This protocol describes a search through 9 crystals of space group I4_1md for a formation energy of -2.320 eV/atom, within 0.080 eV/atom. The candidates are calculated one by one with VASP at the PBEsol level.

For each candidate, the volume per atom is known from previous calculations, as listed here.

| candidate | volume per atom (Å³) |
|---|---|
| GePbO4 | 11.787 |
| TaWO4 | 11.405 |
| V2SO2 | 14.086 |
| ZrSnO4 | 12.527 |
| Ga2TeS2 | 25.120 |
| HfSiO4 | 10.126 |
| VGeO4 | 9.599 |
| Sb2Te3 | 33.635 |
| TiWN | 11.747 |

For crystals of space group I4_1md, earlier results indicate that the formation energy is mostly higher when the volume per atom is larger. The next candidate is chosen with this in mind.

We start with TiWN and obtain a formation energy of -0.906 eV/atom. The result is above the target. We therefore choose a candidate with a smaller volume per atom, namely HfSiO4 (10.126 Å³), and obtain -3.069 eV/atom. A straight line through the two latest points gives a volume per atom of about 10.687 Å³. The nearest candidate left is TaWO4 (11.405 Å³), which gives -2.338 eV/atom. The search is complete: this is the crystal we were after, found after three runs.